At which strain along [100] under uniaxial stress does the uniaxial stress of K2MnS2 (Ibam) come to -0.384 GPa, within 0.040 GPa? This is answered with calculations in GPAW 26.7.0, using PBEsol. Runs can be carried out at -1.6, -0.8, +0.8 and +1.6 % and at no other settings.

The search starts at +1.6 %. The result is 0.357 GPa.

The current value is too high. From physics, more stretching needs more tensile stress. The search therefore moves to +0.8 %. This run gives 0.179 GPa.

A straight line through the two latest runs suggests about -1.73 %. The run is made at -1.6 %, the closest available setting. It gives -0.372 GPa.

This value is close enough to -0.384 GPa. The search ends after three runs.